We look among 16 crystals that contain platinum for one with a maximum zone-centre phonon frequency without LO shift of 410.5 cm⁻¹, within 9.0 cm⁻¹. The maximum zone-centre phonon frequency without LO shift is calculated with PET-OMat-S in UPET, one candidate after another.

The table below lists the mean nearest-neighbour distance of each candidate, as known from earlier calculations.

```json
[
  {"candidate": "Al4Pt", "structure": "Ccce", "mean nearest-neighbour distance (Å)": 2.542},
  {"candidate": "Ni4Pt3RuSi8", "structure": "Pm", "mean nearest-neighbour distance (Å)": 2.345},
  {"candidate": "Pt2SiGe", "structure": "P4/mmm", "mean nearest-neighbour distance (Å)": 2.661},
  {"candidate": "PdPt2RuSi4", "structure": "Pm", "mean nearest-neighbour distance (Å)": 2.433},
  {"candidate": "CoNi6Pt", "structure": "Pmm2", "mean nearest-neighbour distance (Å)": 2.479},
  {"candidate": "Pt2SiGe", "structure": "P4mm", "mean nearest-neighbour distance (Å)": 2.487},
  {"candidate": "FeNiPdPt", "structure": "R3m", "mean nearest-neighbour distance (Å)": 2.559},
  {"candidate": "ZnPt", "structure": "P4/mmm", "mean nearest-neighbour distance (Å)": 2.690},
  {"candidate": "Cu3Pt3Si2", "structure": "Pmmm", "mean nearest-neighbour distance (Å)": 2.593},
  {"candidate": "MnNi2Pt3", "structure": "P2/m", "mean nearest-neighbour distance (Å)": 2.635},
  {"candidate": "NiPt2RuSi4", "structure": "Pm", "mean nearest-neighbour distance (Å)": 2.399},
  {"candidate": "TiCoPt3Si10", "structure": "R3m", "mean nearest-neighbour distance (Å)": 2.433},
  {"candidate": "TiNbAl2Pt4", "structure": "P4/mmm", "mean nearest-neighbour distance (Å)": 2.761},
  {"candidate": "NiPtSi", "structure": "P3m1", "mean nearest-neighbour distance (Å)": 2.349},
  {"candidate": "Fe3CoNi4Pt4", "structure": "Pmm2", "mean nearest-neighbour distance (Å)": 2.566},
  {"candidate": "MnAlPtSn", "structure": "F-43m", "mean nearest-neighbour distance (Å)": 2.832}
]
```

We know from earlier results that, within crystals that contain platinum, a larger mean nearest-neighbour distance usually comes with a lower maximum zone-centre phonon frequency without LO shift, and we let this guide the choice.

1. The first candidate is Pt2SiGe (P4mm). Its maximum zone-centre phonon frequency without LO shift is 325.0 cm⁻¹.
2. The result lies below the target, and we therefore turn to a crystal with a smaller mean nearest-neighbour distance: Ni4Pt3RuSi8, whose mean nearest-neighbour distance is 2.345 Å. It gives 466.4 cm⁻¹.
3. If the value changed linearly with the mean nearest-neighbour distance, the target would lie at about 2.401 Å. Of the candidates still open, NiPt2RuSi4 (2.399 Å) is the closest, and it gives 445.2 cm⁻¹.
4. A linear estimate based on the last two points places the target at a mean nearest-neighbour distance of roughly 2.487 Å. We therefore calculate CoNi6Pt, whose mean nearest-neighbour distance of 2.479 Å is closest, and obtain 270.5 cm⁻¹.
5. We are below the target, so a crystal with a smaller mean nearest-neighbour distance comes next. For PdPt2RuSi4, with 2.433 Å, the value is 415.1 cm⁻¹.

The result agrees with the target within the tolerance, so the search ends with this crystal.